For ScGaN2 (P-4m2), the strain along [100] under uniaxial stress giving a minimum direct gap of 2.78 eV, within 0.02 eV, was sought. The runs used LDA in SIESTA. Runs were available for 0, +1.5, +3 and +4.5 %, and only for these.

The search began at 0 %, which gave 2.97 eV. The first run used a setting at one end of the range and gave a value that was too high. The search therefore moved to the only side left and tried +1.5 %, which gave 2.92 eV. A linear estimate from the last two runs put the target at about +5.7 %. The run was made at +4.5 %, the closest setting available, and gave 2.74 eV. Since the results at +1.5 % and +4.5 % bracketed the target, the next run was at +3 %, which lies between them. The result was 2.83 eV. For the target of 2.78 eV, the search stopped at the neighbouring settings +3 % and +4.5 %, whose results lay on opposite sides of it and outside the tolerance. Of these, +4.5 % came closer, with 2.74 eV. A straight-line estimate between the two gave about +3.8 %.